Which of 8 crystals of space group Pnnm that contain oxygen has a band gap of 3.7 eV, within 0.1 eV, is settled here by calculating the candidates one after another with r2SCAN in VASP 6.6.1. The crystal structures had been relaxed beforehand with PBE. The following table gives the known mean atomic mass of every candidate.

| candidate | mean atomic mass (u) |
|---|---|
| GaHO2 | 26 |
| CaLi4B2O6 | 14 |
| WP2O8 | 34 |
| Al2O3 | 20 |
| MoP2O8 | 26 |
| P2TeO8 | 29 |
| AlInCu2O4 | 42 |
| AlGaCu2O4 | 36 |

Within crystals of space group Pnnm that contain oxygen, earlier results show that the band gap is mostly smaller where the mean atomic mass is higher. This tendency guides the selection.

A first calculation for CaLi4B2O6 yields 5.4 eV. Too high a result points to a higher mean atomic mass, and Al2O3, at 20 u, is calculated next, yielding 4.0 eV. Since the value is too high, a crystal with a higher mean atomic mass is chosen next. This is GaHO2, with 26 u, and it gives 3.7 eV. This crystal is therefore the one that was sought.